Locating the biaxial strain in the (0001) plane that yields a desired energy above the undeformed crystal for InF3 (R-3c)

This section locates the biaxial strain in the (0001) plane at which the calculated energy above the undeformed crystal of InF3 (R-3c) equals 1.05 meV/atom, within 0.07 meV/atom. All runs use PBEsol in VASP. No setting other than -1.5, -0.75, +0.75 and +1.5 % can be sampled.

We start at -0.75 % and obtain 0.45 meV/atom. The value is too low. To learn which way to move, a second run at +1.5 % is made, giving -0.37 meV/atom. Since the value moved away from the target, the search turns to -1.5 %, which returns 1.09 meV/atom. The result is close enough to the target of 1.05 meV/atom, so no further runs are needed.